For Sr3Mo2O7 (I4/mmm), the goal is a volume per atom of 13.536 Å³, with a tolerance of 0.030 Å³. The setting to vary is the biaxial strain in the (001) plane, and each run is a PET-OMAD-S calculation in UPET. The available runs cover -2, -1, 0, +1 and +2 % and nothing in between.

A first run at 0 % returns 13.197 Å³. It is known that stretching a crystal usually gives it more volume. With the current value too low, the search moves to +1 % and obtains 13.352 Å³. A straight line through the last two runs reaches the target at about +2.2 %. The nearest available setting is +2 %, which gives 13.529 Å³. This result falls inside the tolerance, and the search stops here.

All of the runs discussed above are gathered here in the order they were performed.

| strain (%) | volume per atom (Å³) |
|---|---|
| 0 | 13.197 |
| 1 | 13.352 |
| 2 | 13.529 |